Finding the biaxial strain in the (0001) plane that sets the density of Ge2SnN4 (R3m)

This search looks for the biaxial strain in the (0001) plane at which Ge2SnN4 (R3m) has a density of 6.631 g/cm³, within 0.010 g/cm³. Each run uses PET-MAD-S 1.6 in UPET. Runs are available only at 0, +0.8, +1.6 and +2.4 %.

The first setting is 0 %. It gives 6.888 g/cm³. The last result was too high. The next setting was chosen on the side indicated by a known effect. That effect is that stretching a crystal usually lowers its density. With +1.6 %, the value is 6.716 g/cm³. A linear estimate from the last two runs puts the target near +2.39 %. The closest setting is +2.4 %, which gives 6.632 g/cm³. The target of 6.631 g/cm³ is reached within the tolerance. The search ends here after three runs.